Calculations with PBEsol in VASP show at which strain along [001] under uniaxial stress the minimum direct gap of NaLaTi2O6 (P4/mmm) comes to 2.19 eV, within 0.03 eV. The available settings are -1.5, 0, +1.5 and +3 %. No others can be used.

First, a run at -1.5 %. It gives 2.09 eV. The search started from an extreme setting. That run gave a value that was too low. All remaining settings therefore lie on one side. The next choice was 0 %, which gave 2.13 eV. The direction was right, the step too short. A run at +1.5 % goes further and gives 2.27 eV. No setting meets the target of 2.19 eV. It falls between the results for 0 % and +1.5 %, which are neighbours. Both miss the tolerance. 0 % comes closest, at 2.13 eV. Linear interpolation places the target near +0.6 %.